## Data for crystals of the Cu3Au type: locating a given maximum zone-centre phonon frequency without LO shift

Among 9 crystals of the Cu3Au type, one with a maximum zone-centre phonon frequency without LO shift of 168.85 cm⁻¹ is wanted, to within 4.00 cm⁻¹. The maximum zone-centre phonon frequency without LO shift is obtained for each candidate in turn with vdW-DF-cx, using SIESTA. Known values of mean atomic mass for the candidates are as follows.

\begin{tabular}{lr}
\hline
candidate & mean atomic mass (u) \\
\hline
LuIn3 & 130 \\
Ni3Pt & 93 \\
MgIn3 & 92 \\
LaIn3 & 121 \\
CaPb3 & 165 \\
YIn3 & 108 \\
NaPb3 & 161 \\
Cu3Pt & 96 \\
YPb3 & 178 \\
\hline
\end{tabular}

Previous work on crystals of the Cu3Au type shows that a higher mean atomic mass usually goes with a lower maximum zone-centre phonon frequency without LO shift. Within crystals of the Cu3Au type, this serves as a guide when choosing which candidate to calculate. The search starts with LaIn3, which gives 138.43 cm⁻¹. The value is too low. A crystal with a lower mean atomic mass is taken next, YIn3 (108 u), and gives 168.31 cm⁻¹. This crystal matches the target within the tolerance and is the one sought.